Finding the share of Sb replaced by P that gives AlSb (zinc blende) a chosen heat capacity at 300 K

I want to find the share of Sb replaced by P at which AlSb (zinc blende) has a heat capacity at 300 K of 22.5 J/(K·mol of atoms), within 0.1 J/(K·mol of atoms). For this I use PBE in VASP. The runs I have available cover 0, 25, 50, 75 and 100 % and nothing in between.

At 100 % I obtain 20.8 J/(K·mol of atoms). Since the first run sat at the edge of the range and fell short, I can only move in one direction. I take 50 % and obtain 22.1 J/(K·mol of atoms). From a straight line through the two latest points I estimate about 35 %. So I run at 25 %, the nearest setting available, and find 22.5 J/(K·mol of atoms). That is within the tolerance, so I stop here.